Finding a wanted minimum direct gap among crystals that contain aluminium

We search 11 crystals that contain aluminium for one with a minimum direct gap of 1.06 eV, within 0.20 eV. Each candidate is calculated in turn with HSE06@PBE in GPAW 26.7.0. We took the structures as relaxed with PBEsol and did not relax them again. We already know the mean atomic mass of all candidates. It is listed here.

```
candidate   structure  mean atomic mass (u)
AlGaS3             Cm                  38.6
Al4GaInN6        P3m1                  31.4
Al3Sb2P        Cmc2_1                  59.2
Al2O3            Pbcn                  20.4
AlGa3In2N6       P3m1                  45.8
Al2SiSnO6          R3                  29.7
MgZnAl4S8       F-43m                  32.4
InAlSb2        Pmc2_1                  96.3
YAl3In2N6          Cm                  40.3
AlB3N4           P3m1                  14.4
NbAlO4         P2_1/c                  30.6
```

For crystals that contain aluminium, earlier results suggest that as the mean atomic mass rises, the minimum direct gap tends to fall. That helps in choosing which candidate to try.

Our first choice is MgZnAl4S8, with a result of 3.48 eV. The result is above the target. Next is Al3Sb2P, with a higher mean atomic mass of 59.2 u, which gives 2.00 eV. Since the value is too high, we move to InAlSb2, which has a higher mean atomic mass (96.3 u). The result is 1.17 eV. This crystal is the one we were looking for.